### Candidate search for a specified maximum zone-centre phonon frequency without LO shift among crystals of space group F-43m

This search looked for a crystal among 8 crystals of space group F-43m whose maximum zone-centre phonon frequency without LO shift was 390 cm⁻¹ to within 10 cm⁻¹. Each candidate was calculated separately with PBEsol in VASP 6.6.1.

For each candidate, volume per atom was available from earlier calculations and is shown here.

```
candidate	volume per atom (Å³)
MgZnAl4Se8	21.5
Cd2AgSn	21.5
NaHfTiBiO6	12.4
Li2AlPd	13.7
GaCu2Ag	13.6
Na2ZnGe	19.0
Li2GaPd	13.6
Li2CdIr	15.1
```

Among crystals of space group F-43m, a larger volume per atom had mostly gone with a lower maximum zone-centre phonon frequency without LO shift in earlier results, and the choice was guided by this.

Starting with Na2ZnGe, the result was 214 cm⁻¹.

The value was too low. The search moved to a smaller volume per atom with Li2CdIr (15.1 Å³), which gave 378 cm⁻¹.

Since the last result fell short of the target, Li2AlPd was tried next, as its volume per atom of 13.7 Å³ was smaller. It gave 438 cm⁻¹.

Outcome of the search: no match. Following the results and the rule used to choose candidates, the volume per atom of the wanted crystal was expected to lie between 13.7 Å³ and 15.1 Å³. No untried candidate was in that window. The closest value, 378 cm⁻¹, came from Li2CdIr.